# Finding the thickness of a film with (10-10) faces that gives MgSe (wurtzite) the wanted electron affinity

At which thickness of a film with (10-10) faces does the electron affinity of MgSe (wurtzite) reach 3.598 eV, within 0.007 eV? We answer this with calculations using PBEsol in VASP. We can only run the calculations at the following settings: 7.3, 11, 14.6 and 18.3 Å. Values in between are not available.

At 18.3 Å, the first calculation gives 3.732 eV.
Here is what we know so far: the first run used the end of the range, and its value is too high. The remaining settings all lie on one side of it. Trying 11 Å next, we get 3.670 eV.
The last step went the right way but not far enough, so we go further, to 7.3 Å. This gives 3.602 eV.
That is close enough to the target of 3.598 eV, so the search stops here after three runs.

The table below lists every run described above, in the order in which it was made.

```
thickness (Å),electron affinity (eV)
18.3,3.732
11,3.670
7.3,3.602
```